This section searches 11 crystals of space group P2/m for one whose minimum direct gap is 1.49 eV, within 0.10 eV. Each candidate is calculated in turn with r2SCAN in the unnamed code. Earlier calculations give the following formation energy for each of the candidates.

```
candidate   formation energy (eV/atom)
La4N3F3                          −2.62
Sc5InN6                          −1.80
Zr2HfTiO8                        −3.59
ZrHf3O8                          −3.74
ZrHf3Se8                         −1.42
NaLaZrTiO6                       −3.35
FeRuSe4                          −0.40
BaCaCd4Sb4                       −0.63
ZrTi3O8                          −3.38
LiLaZrTiO6                       −3.31
ZrHf3S8                          −1.73
```

Since earlier results for crystals of space group P2/m show that those with a higher formation energy mostly have a smaller minimum direct gap, the formation energy of each candidate offered a guide to where its minimum direct gap would lie.

Starting with Sc5InN6, the calculation gives 0.91 eV.

This is too low, so a crystal with a lower formation energy is next: La4N3F3, whose formation energy is −2.62 eV/atom. It gives 1.50 eV.

This crystal is the one that was looked for, and the search ends after two runs.